Target: volume per atom of 10.894 Å³ for TaNb5N6 (P-62m), within 0.009 Å³. Setting to vary: biaxial strain in the (0001) plane. Calculations with CHGNet 0.3.0 in the chgnet package. We can compute at -1.6, -0.8, 0, +0.8 and +1.6 % and at no other settings.

Started at 0 %. Result: 10.858 Å³.

Value too low at this point. Stretching a crystal usually gives it more volume, so we try +0.8 % next. The run gives 10.888 Å³.

Result at +0.8 % is 10.888 Å³. That meets 10.894 Å³. Stopping here.